For CoNiRuSi6 (Imm2), the pressure is to be found at which the lattice parameter b comes to 5.4942 Å ± 0.0030 Å. Each setting is calculated with r2SCAN in VASP. Calculations are available only at the following settings: 0, 3, 6 and 9 GPa.

Run 1 is made at 0 GPa. It gives 5.5574 Å. Because pressure usually shortens the lattice parameters, a result that is too high tells us which side to search next. The protocol takes 3 GPa and obtains 5.5349 Å. A linear estimate from the last two points puts the target near 8.4 GPa, so the run is made at 9 GPa, the closest setting available, and gives 5.4932 Å. The deviation from the target is now within the tolerance. The search therefore ends after three runs.